### Selecting crystals that contain oxygen by their maximum zone-centre phonon frequency without LO shift

We sought the crystal among 8 crystals that contain oxygen whose maximum zone-centre phonon frequency without LO shift is 514 cm⁻¹, within 30 cm⁻¹. The maximum zone-centre phonon frequency without LO shift was calculated for one candidate at a time with SevenNet-0 in SevenNet.

The following table reports, for each candidate, the mean nearest-neighbour distance obtained in earlier calculations.

| candidate | structure | mean nearest-neighbour distance (Å) |
|---|---|---|
| Al3Si5N9O | Pbcm | 1.7348 |
| InCuO2 | R-3m | 1.9386 |
| CuSbC2O6 | R-3 | 1.4955 |
| BaSc2HfO6 | I-42m | 2.1392 |
| LiSnO3 | P4mm | 2.0521 |
| CaOsTeO2 | P4/mmm | 2.3393 |
| MgZnSn4O10 | Amm2 | 2.0432 |
| SrYCuAgO5 | P4mm | 2.1502 |

Earlier results for crystals that contain oxygen show that those with a larger mean nearest-neighbour distance mostly have a lower maximum zone-centre phonon frequency without LO shift. This trend guides the choice of candidates.

MgZnSn4O10 was calculated first and gave a maximum zone-centre phonon frequency without LO shift of 699 cm⁻¹.

With the result above the target, we turned to BaSc2HfO6, whose mean nearest-neighbour distance of 2.1392 Å is larger. It yielded 699 cm⁻¹.

The last result exceeded the target. We therefore moved to a larger mean nearest-neighbour distance and calculated CaOsTeO2 (2.3393 Å), obtaining 377 cm⁻¹.

The last result fell short of the target. We therefore moved to a smaller mean nearest-neighbour distance and calculated SrYCuAgO5 (2.1502 Å), obtaining 509 cm⁻¹.

It is therefore the crystal that was looked for. The search required four runs.